Target: a minimum direct gap of 2.25 eV within 0.07 eV, among 13 films with (100) faces. Each candidate is calculated in turn with PBEsol in VASP.

Each candidate's mean nearest-neighbour distance is already known from earlier calculations:

```
candidate        crystal structure                    film  mean nearest-neighbour distance (Å)
Ga3SbAs2(100)                   C2                  18.5 Å                                 2.48
InAlN2(100)                 Pna2_1                   5.7 Å                                 1.87
LiSbBr2F2(100)              Pmn2_1                   5.9 Å                                 2.17
AlInAg2Se4(100)                I-4                   9.0 Å                                 2.43
CdHgS2(100)                 Pmn2_1                   8.3 Å                                 2.48
NaInTeSe(100)                 C2/m                   8.0 Å                                 2.76
TiO2(100)                        –  12 Å, O at the surface                                 1.84
HfSnS4(100)                   P2_1                  18.6 Å                                 2.46
CdHg4S5(100)                  Imm2                   6.2 Å                                 2.49
BaTa2O6(100)                  Pbam                   6.1 Å                                 1.99
Pb5TeSe4(100)                 C2/m                  12.6 Å                                 2.90
TiGeO4(100)                 Pmn2_1                   7.3 Å                                 1.81
YSc2In3N6(100)                C2/m                  20.9 Å                                 2.26
```

Earlier results for films with (100) faces show that a larger mean nearest-neighbour distance mostly goes with a smaller minimum direct gap. This guides the choice of candidates. First candidate: BaTa2O6(100), 3.43 eV. The value is above the target, so the next candidate has a larger mean nearest-neighbour distance. This is CdHg4S5(100) (2.49 Å), which gives 1.01 eV. The last two results, joined linearly, point to a mean nearest-neighbour distance of about 2.23 Å. Of those left, YSc2In3N6(100) is closest (2.26 Å). Result 1.84 eV. By a straight line through the last two results, the target lies near a mean nearest-neighbour distance of 2.15 Å. LiSbBr2F2(100), at 2.17 Å, comes nearest and gives 2.28 eV. This crystal is the one looked for, and the search ends here.